## Which thickness of a film with (010) faces gives the wanted electron affinity for Bi2O3 (P2_1/c)

The electron affinity of Bi2O3 (P2_1/c) should come to 2.840 eV, within 0.020 eV. The question is which thickness of a film with (010) faces achieves this. Runs with PBE+D4 in VASP are used to find out. Before these calculations, the structures had been relaxed with PBEsol. The search is limited to 4, 8.1, 12.1 and 16.2 Å. Runs cannot be made at any other setting.

The search starts at 16.2 Å. The result is 2.896 eV. No setting lies past the one used first. That first value was too high. The search can therefore move in one direction only. It moves to 8.1 Å, which gives 2.618 eV. The results at 8.1 Å and 16.2 Å bracket the target. So 12.1 Å, which lies between, is tried next. It gives 2.847 eV. That is close enough to 2.840 eV. No further runs are needed.